We're searching for the biaxial strain in the (001) plane that gives Cu (fcc) a density of 8.777 g/cm³, plus or minus 0.007 g/cm³, by running PBE in VASP at several settings. Runs exist for -1.6, -0.8, 0, +0.8 and +1.6 %. Those are the only settings we can pick from.

Starting at 0 %, the result is 8.806 g/cm³.

The value so far is too high. We know that stretching a crystal usually lowers its density, so the next setting should lie on the side that corrects this. That points to +1.6 %, which gives 8.750 g/cm³.

A straight line through the last two results hits the target at roughly +0.83 %. The nearest setting to that is +0.8 %, which gives 8.781 g/cm³.

Since this is within the tolerance of the target value, there is no need for another run.

The runs from the steps above are collected in the table below, in order.

| strain (%) | density (g/cm³) |
|---|---|
| 0 | 8.806 |
| 1.6 | 8.750 |
| 0.8 | 8.781 |